## Searching films that contain indium for a target band gap

Which of these 9 films that contain indium has a band gap of 1.186 eV, within 0.050 eV? We calculate the band gap one candidate at a time with PBE in VASP 6.6.1.

We already have the mean nearest-neighbour distance for all candidates from earlier work, as follows.

```
candidate,crystal structure,film,mean nearest-neighbour distance (Å)
GaIn2Sb2P(010),Imm2,6.7 Å,2.6550
Al3Ga2InSb6(10-10),P31m,20.0 Å,2.6947
InCuTe2(11-20),P3m1,4.4 Å,2.5894
InN(110),zinc blende,5.4 Å,2.1121
AlInSbAs(110),P222_1,8.8 Å,2.5857
In3Ag2Au(101),–,"9 Å, Au at the surface",2.8495
Ga2InSbAs2(11-20),P3m1,8.5 Å,2.5597
InP(110),zinc blende,8.3 Å,2.5533
InAs(110),–,"11 Å, As at the surface",2.6617
```

For films that contain indium, past results suggest that a smaller band gap usually comes with a larger mean nearest-neighbour distance. We pick candidates with that in mind. Starting with Al3Ga2InSb6(10-10), we get a band gap of 0.641 eV. The value is too low, so we went for InP(110), which has a smaller mean nearest-neighbour distance of 2.5533 Å. It gives 1.221 eV. This is the one we were looking for, found after two runs.